# Selecting crystals of space group P-62m by elastic constant C44

The task is to identify which of 14 crystals of space group P-62m has an elastic constant C44 within 3.0 GPa of 37.2 GPa, calculating the elastic constant C44 with PET-OMat-S in UPET 0.3.1 for one candidate at a time.

Earlier calculations already provide the mean nearest-neighbour distance for each candidate. These values are:

```
candidate,mean nearest-neighbour distance (Å)
Ba2NaLiBi2,3.36
Lu3Sc5Se,3.04
CoRhAs,2.42
TiNbSi,2.59
TiMoGe,2.61
LaMgGa,3.03
TaN,2.09
RuWSi,2.45
Ti3Co3SiGe2,2.45
LaNiAg,2.82
Zr3Co3SiGe2,2.54
Hf3Co3SiGe2,2.52
Ti3V3Si2Ge,2.54
NiRuSi,2.43
```

Among crystals of space group P-62m, a larger mean nearest-neighbour distance has mostly gone with a lower elastic constant C44 in earlier results, and the search uses this as a guide.

The search begins with Ba2NaLiBi2, which gives 20.1 GPa.

The result falls short of the target. Moving to a smaller mean nearest-neighbour distance, we take Lu3Sc5Se (3.04 Å), which gives 37.6 GPa.

With this result the crystal in question is found, after two runs.